### Screening crystals of two elements for a chosen entropy at 298 K

Our goal is a crystal with an entropy at 298 K of 46.1 J/(K·mol of atoms), allowing 1.0 J/(K·mol of atoms) either way. There are 13 crystals of two elements to choose from, and each calculation, done with PET-OMAD-S in UPET, covers one of them. Earlier calculations give the mean nearest-neighbour distance for each candidate, as listed here.

```
candidate    structure  mean nearest-neighbour distance (Å)
Au3Pt       Cu3Au type                                2.850
YCd          CsCl type                                3.195
ZrO2          P4_2/nmc                                2.070
TiSi2             Fddd                                2.524
MoB2          P6_3/mmc                                1.930
TaV3             Fm-3m                                2.639
AlAg3       Cu3Au type                                2.841
TiAl3             Cmmm                                2.727
Li3In2            R-3m                                2.823
Cu2Pt      cubic Laves                                2.497
Mn2B            I4/mcm                                2.105
YCu5            P6/mmm                                2.534
Ni4W              I4/m                                2.505
```

This trend holds for crystals of two elements in earlier results: a larger mean nearest-neighbour distance mostly comes with a higher entropy at 298 K. It helps us decide which candidate to try.

We start with TaV3, which gives 34.4 J/(K·mol of atoms).

Being below the target, the result points to a larger mean nearest-neighbour distance. For YCd (mean nearest-neighbour distance 3.195 Å), the calculation gave 45.8 J/(K·mol of atoms).

This crystal fits the target, and the search is done.